Finding the biaxial strain in the (010) plane that gives Ga2SiO5 (Pnnm) the wanted minimum direct gap

For Ga2SiO5 (Pnnm), we search for the biaxial strain in the (010) plane that gives a minimum direct gap of 3.127 eV, within 0.008 eV. Each run uses PBE in VASP 6.6.1. We can run the calculations only at -0.5, 0, +0.5 and +1 %.

Starting at 0 %, we obtain 3.176 eV. This is too high, and one run does not show which way to go, so we try +1 % next. It gives 3.066 eV. From the last two runs, a linear estimate gives about +0.45 %. The nearest setting we can use is +0.5 %, and it gives 3.122 eV. With this result inside the tolerance, the search is complete.